### Which of the crystals of space group Imm2 has the wanted isotopically pure lattice thermal conductivity at 300 K?

Among 9 crystals of space group Imm2, we look for one with an isotopically pure lattice thermal conductivity at 300 K of 17.95 W/(m K), within 2.00 W/(m K). The isotopically pure lattice thermal conductivity at 300 K is calculated with PET-OMAD-S using UPET 0.3.1, for one candidate after another. The table below lists the Debye temperature of each candidate, taken from earlier calculations.

| candidate | elastic Debye temperature (K) |
|---|---|
| ZnCdHgSe3 | 188.8 |
| Si9Pb | 404.7 |
| AlIn2P3 | 328.2 |
| Ga5SbAs4 | 298.2 |
| Cd2HgS3 | 191.3 |
| MgCd2S3 | 237.6 |
| B3SbAsP | 589.8 |
| Al5SbAs4 | 343.2 |
| Si9Ge | 522.1 |

For crystals of space group Imm2, a higher Debye temperature has mostly gone together with a higher isotopically pure lattice thermal conductivity at 300 K in earlier results. We use this to decide which candidate to try. The search starts with B3SbAsP, which gives 174.63 W/(m K). This is above the target. A lower Debye temperature should help. ZnCdHgSe3 has a Debye temperature of 188.8 K, and its result is 1.31 W/(m K). A linear estimate from the two most recent results suggests a Debye temperature of roughly 227.3 K. The closest candidate left is MgCd2S3, at 237.6 K, which yields 9.12 W/(m K). A straight line through the last two results puts the target at a Debye temperature of about 292.8 K. Of the remaining candidates, Ga5SbAs4 comes nearest, with 298.2 K, and gives 17.91 W/(m K). Ga5SbAs4 meets the target with 17.91 W/(m K). The search took four runs.